# The biaxial strain in the (001) plane at which ZrHfO4 (Pc) reaches a chosen density

At which biaxial strain in the (001) plane does the density of ZrHfO4 (Pc) reach 8.40 g/cm³, within 0.02 g/cm³? Calculations with PET-OMAD-S in UPET answer this. Runs are possible at -1.6, -0.8, 0, +0.8 and +1.6 % and at no other setting.

At -0.8 %, the first calculation gives 8.44 g/cm³. It is known that stretching a crystal usually lowers its density. Since the value so far is too high, this points the search toward 0 %, and that setting gives 8.35 g/cm³. Since -0.8 % and 0 % are neighbouring settings whose results enclose the target of 8.40 g/cm³, and neither result falls within the tolerance, no available setting meets the target. We report -0.8 %, which comes closest with 8.44 g/cm³. A straight line between the two results puts the target at about -0.44 %.